The task is to find which of 8 films with (110) faces comes to a maximum atomic spin moment of 0.8 μB, allowing 0.1 μB. The candidates are calculated with vdW-DF-cx in SIESTA, one at a time. Earlier calculations give the density of states near the Fermi level for every candidate, as shown in the following table.

```
candidate,crystal structure,film,DOS within 0.2 eV of the Fermi level (states/eV per atom)
MnNi(110),CsCl type,4.1 Å,0.7
NiPt(110),P4/mmm,13.3 Å,1.6
V2MnCo(110),P4/mmm,4.0 Å,1.0
FePt(110),–,"8 Å, Fe at the surface",1.1
Co3Ni(110),P4/mmm,6.9 Å,1.3
FeNiPt2(110),–,"8 Å, Ni at the surface",0.9
FeCoPt2(110),–,"8 Å, Co at the surface",1.2
MnFePt2(110),–,"8 Å, Mn at the surface",0.8
```

For films with (110) faces, previous calculations suggest that a higher density of states near the Fermi level usually goes together with a smaller value of the maximum atomic spin moment. The search made use of this trend.

The search starts with MnFePt2(110), which gives 4.1 μB. The value is too high. The next choice is therefore Co3Ni(110), which has a higher density of states near the Fermi level of 1.3 states/eV per atom, and its result is 1.8 μB. The last two results give a straight line. The target lies at a density of states near the Fermi level of about 1.5 states/eV per atom. Of the candidates left, NiPt(110) is closest (1.6 states/eV per atom). It gives 0.8 μB. With this value inside the tolerance, this crystal is the one that was looked for.